This search covers 10 single layers. The target electron affinity is 2.23 eV, within 0.08 eV. Candidates are calculated one after the other with PBEsol in the unnamed code.

Known values of band gap from earlier calculations are given in the table for each candidate.

```
candidate      band gap (eV)
SnSe                   0.709
MgCdBr4                3.453
Li3ScGa2S6             2.397
PbBr2                  2.662
BiSbTe2S               0.754
ZnGa2Se4               0.456
ZrHf2TiS8              0.580
SrIF                   4.541
GaAl3N4                2.869
Pb3Bi2Sb4Te12          0.817
```

Guide for the search: in earlier results for single layers, the electron affinity is mostly smaller where the band gap is larger.

1. Start with GaAl3N4. The run gives 2.54 eV.
2. This is too high. The next choice is MgCdBr4, whose band gap is larger, at 3.453 eV. It gives 3.69 eV.
3. The result of MgCdBr4 contradicts the rule of thumb. It lies further from the target. The band gap is not the only factor. The search goes on. To bring the result down, we choose SrIF, whose band gap is larger at 4.541 eV. The calculation gives 2.20 eV.

It meets the target of 2.23 eV within the tolerance. The search stops after three runs.